Which of 10 crystals of space group P3m1 has a band gap of 1.20 eV, within 0.06 eV? The band gap is calculated with HSE06+D3(BJ) in VASP 6.6.1, one candidate at a time. All structures had been relaxed with PBEsol before these calculations. The mean atomic mass of each candidate is already known and is listed below.

\begin{tabular}{lr}
\hline
candidate & mean atomic mass (u) \\
\hline
Cd2SeS & 84.0 \\
ZnHgO2 & 74.5 \\
MgSnN2 & 42.8 \\
Hg4Te3Se & 158.0 \\
K10Au2AsP3 & 59.5 \\
AlIn2SbAs2 & 88.0 \\
Zn5SnS6 & 53.2 \\
AlB2N3 & 15.1 \\
LaAgSeO & 85.4 \\
GaInN2 & 53.1 \\
\hline
\end{tabular}

The choice is guided by earlier results for crystals of space group P3m1. In these, a higher mean atomic mass mostly accompanies a smaller band gap. For the first candidate, AlIn2SbAs2, the calculated band gap is 0.19 eV. To raise the value, a candidate with a lower mean atomic mass is taken: K10Au2AsP3, at 59.5 u. The result is 1.19 eV. This crystal is the one sought, and the search ends.